The biaxial strain in the (001) plane at which TiNb3CN3 (P4/mmm) reaches a target volume per atom

We determine the biaxial strain in the (001) plane at which TiNb3CN3 (P4/mmm) has a volume per atom of 10.60 Å³. The tolerance is 0.03 Å³. Calculations use r2SCAN as implemented in VASP. Calculations are available only at -2, -1, 0, +1 and +2 %.

Our first run uses -1 % and returns 10.44 Å³. The current result is too low. It is known that stretching a crystal usually gives it more volume. This points to 0 %, which yields 10.59 Å³. This is within the tolerance, so no further run is needed.